For SiGe4Sn (P3m1), the goal is a mean nearest-neighbour distance of 2.4852 Å, with a tolerance of 0.0020 Å. The setting to vary is the biaxial strain in the (11-20) plane, and each run is a PBE calculation in CP2K. The available runs cover -2.25, -1.5, -0.75 and 0 % and nothing in between.

The first run, at 0 %, gives 2.4982 Å.

So far the result is too high, and stretching a crystal usually moves its atoms apart. That points the search toward −0.75 %, where the value becomes 2.4860 Å.

This lies close enough to the target to end the search.